For AlGa2As3 (P3m1), the biaxial strain in the (0001) plane is sought at which the mean nearest-neighbour distance equals 2.4495 Å within a tolerance of 0.0010 Å. The mean nearest-neighbour distance is calculated with GFN1-xTB using tblite. Calculations are available only at -2.25, -1.5, -0.75 and 0 %.

A first calculation at 0 % yields 2.4554 Å. The value obtained so far is too high. Since stretching a crystal usually moves its atoms apart, the next setting is -1.5 %, which gives 2.4416 Å. A straight line through the two most recent results suggests the target near -0.64 %. The closest available setting is at -0.75 %, and there the value is 2.4494 Å. This satisfies the tolerance. The search therefore ends, having required three runs in total.